### The density of NiSe (NiAs type) as a function of biaxial strain in the (11-20) plane: search for the target value

For NiSe (NiAs type), the biaxial strain in the (11-20) plane giving a density of 7.868 g/cm³ within 0.010 g/cm³ is located with LDA calculations in GPAW. The settings available for runs are limited to -2, -1, 0, +1 and +2 %.

Starting at -1 %, the result is 8.050 g/cm³. It is known that stretching a crystal usually lowers its density. With the current value too high, +1 % was therefore chosen next, and 7.926 g/cm³ was obtained. A straight line through the last two runs reaches the target at about +1.9 %. The nearest available setting is +2 %, which gives 7.865 g/cm³. This is within the tolerance, and the search ends.